We search for the biaxial strain in the (001) plane that brings the maximum zone-centre phonon frequency without LO shift of GaAs (zinc blende) to 216.5 cm⁻¹, allowing 0.5 cm⁻¹, using GFN1-xTB in tblite. Runs are possible only at -2.4, -1.6, -0.8 and 0 %, so the answer is limited to these settings.

The search begins at −1.6 %, which gives 219.7 cm⁻¹. Too high, but a single run does not tell us the direction. At 0 % the result is 212.9 cm⁻¹. A straight line through the last two runs reaches the target at about −0.85 %. The nearest available setting is −0.8 %, which gives 216.4 cm⁻¹. This is within the tolerance, so the search stops here.